Calculations with PBE, run in VASP 6.6.1, are used to find the biaxial strain in the (001) plane that brings the in-plane stress of CdTe (zinc blende) to −0.649 GPa, allowing 0.100 GPa either way. Any answer has to come from a short list, since runs are available at -2.4, -1.2, +1.2 and +2.4 % and nowhere in between.

The opening run is made at +1.2 % and returns 0.438 GPa. At this point the value is too high. It is well established that more stretching needs more tensile stress, so −1.2 % is the sensible next step. It gives −0.465 GPa. We are heading the right way but have not gone far enough, so −2.4 % comes next. It gives −0.966 GPa. No available setting hits the target. The neighbouring settings −2.4 % and −1.2 % bracket −0.649 GPa, yet both miss it by more than the tolerance allows. The nearest result comes from −1.2 %, with −0.465 GPa. Interpolating linearly between them puts the target at roughly −1.6 %.